Among 9 crystals that contain phosphorus, one with a net spin moment per atom of 0.6 μB to within 0.1 μB is sought. Each candidate in turn is calculated with r2SCAN in VASP. Earlier calculations give the mean nearest-neighbour distance of each candidate, as listed below.

```
candidate             mean nearest-neighbour distance (Å)
HoP (rock salt)                                      2.82
GdP (rock salt)                                      2.87
Cs2TiPCl (P-6m2)                                     3.03
TmNiP (half-Heusler)                                 2.55
Fe2PO5 (I4_1/amd)                                    1.73
MnFeP (P-62m)                                        2.33
TmP (rock salt)                                      2.81
LiVPO5 (C2/m)                                        1.64
MoPO5 (P4/n)                                         1.57
```

Previous results for crystals that contain phosphorus show mean nearest-neighbour distance and net spin moment per atom rising mostly together, those with a larger mean nearest-neighbour distance having a larger net spin moment per atom. This guides the selection.

First, TmP is calculated. Its net spin moment per atom comes out as 0.9 μB. This is too high, so a crystal with a smaller mean nearest-neighbour distance comes next: TmNiP, with a mean nearest-neighbour distance of 2.55 Å. It gives 0.6 μB. The value matches 0.6 μB within the tolerance, so this is the crystal sought.